# Effect of pressure on the band gap of Li2Nb4O11 (C2/m)

Sought here is the pressure at which Li2Nb4O11 (C2/m) attains a band gap of 2.582 eV, within 0.009 eV, as calculated with PBE+D3(BJ) in the unnamed plane-wave code. Calculations can only be run at 0, 3, 6, 9 and 12 GPa.

At 6 GPa, the first run gives 2.623 eV. With the value above the target and only one run so far, a second run at 9 GPa is needed. It yields 2.582 eV. With 2.582 eV at 9 GPa, the target of 2.582 eV is met after two runs.